We looked for a crystal with a net spin moment per atom of 0.08 μB, within 0.01 μB, among 8 sheets that contain vanadium. Each candidate was calculated in turn with PBEsol in VASP. The table below lists the density of states near the Fermi level of the candidates, taken from earlier calculations.

```
candidate  DOS within 0.2 eV of the Fermi level (states/eV per atom)
Zr3VS8                                                          0.36
V2GeO2                                                          0.88
Hf3VS8                                                          0.34
VPtTe2Se2                                                       0.54
HfTiVS6                                                         0.48
V2CO2                                                           0.77
Hf3VSe7S                                                        0.43
TiVTe4                                                          0.60
```

The selection was guided by earlier results for sheets that contain vanadium, in which the net spin moment per atom was mostly larger where the density of states near the Fermi level was higher.

Starting with Hf3VSe7S, the calculation gave 0.10 μB.

The result exceeded the target, and a candidate with a lower density of states near the Fermi level was chosen, Zr3VS8 at 0.36 states/eV per atom. This gave 0.08 μB.

This crystal was therefore the one sought, and the search ended after two runs.